We wanted to find the strain along [0001] under uniaxial stress at which Ca2TeSe (R3m) had a uniaxial stress of -0.321 GPa, give or take 0.030 GPa. For that we ran PET-MAD-S 1.6 in UPET. Only the settings -1.5, -0.75, +0.75 and +1.5 % are admissible for the calculations.

We started at +1.5 % and got 0.346 GPa. Since more stretching needs more tensile stress, and our value was too high, we went to -0.75 % next. It came out at -0.213 GPa.

Going by a straight line through the two latest results, the target sat at roughly -1.18 %. The closest setting on offer was -1.5 %, which came out at -0.382 GPa. We ran out of settings without a match. The neighbouring settings -1.5 % and -0.75 % bracketed -0.321 GPa, yet both results missed the tolerance. Of the two, -1.5 % came closest, at -0.382 GPa. Drawing a straight line between them put the target at roughly -1.23 %.